Using SevenNet-l3i5 in SevenNet, we calculate the defect formation energy of 15 point defects in crystals that contain lead one by one until a value of 2.602 eV, within 0.400 eV, is found.

Earlier calculations provide the outward shift of the neighbours of each candidate, listed as follows.

```
candidate	crystal structure	defect	mean outward shift of neighbours (Å)
PbO2	Pbcn	Pb vacancy, cell of 23 atoms	0.04
PbTiO3	P4mm	O vacancy (2-fold site), +0.5% biaxial strain in the (001) plane, cell of 29 atoms	0.15
SiPbC2	P3m1	Si vacancy (site 2 of 3), cell of 35 atoms	0.44
BaPbO3	Imma	Pb vacancy, cell of 29 atoms	0.16
TiTaPb2O6	P4/mmm	Pb vacancy, cell of 29 atoms	0.02
Ba2TiPbO6	Fm-3m	O vacancy, cell of 29 atoms	-0.06
SnPb4TeSe4	R3m	Pb vacancy (site 2 of 4), cell of 29 atoms	0.10
NbAlPb2O6	P4/mmm	O vacancy (next to 1 Al and 1 Nb), cell of 29 atoms	0.14
PbCO4	I4_1md	O vacancy (1-fold site), cell of 23 atoms	-0.59
Ag5Pb2O6	P-31m	Pb vacancy, cell of 25 atoms	0.30
Ca3PbF8	P4/mmm	Ca vacancy (site 2 of 2), cell of 23 atoms	0.18
Zr3PbO4F6	Fm-3m	Zr vacancy, cell of 27 atoms	0.15
RhPb2	I4/mcm	Pb-on-Rh antisite, cell of 24 atoms	0.15
PbClF	P4/nmm	Pb vacancy, cell of 23 atoms	0.27
Ge7Pb	P3m1	Ge vacancy (site 4 of 7), cell of 31 atoms	-0.61
```

For point defects in crystals that contain lead, earlier results indicate that the defect formation energy is mostly higher where the outward shift of the neighbours is larger. This trend guides the search.

For the Si vacancy in SiPbC2, the first candidate, the defect formation energy comes out as 6.281 eV. Being above the target, the result calls for a smaller outward shift of the neighbours. The next candidate, the Pb vacancy in BaPbO3 at 0.16 Å, gives 6.598 eV. Against the rule of thumb, the Pb vacancy in BaPbO3 leads away from the target, indicating that the outward shift of the neighbours alone does not decide the result. We continue the search. To lower the result, we select the O vacancy in Ba2TiPbO6, with a smaller outward shift of the neighbours of −0.06 Å. Its value is 2.375 eV. This matches the target of 2.602 eV, so the search ends with this crystal.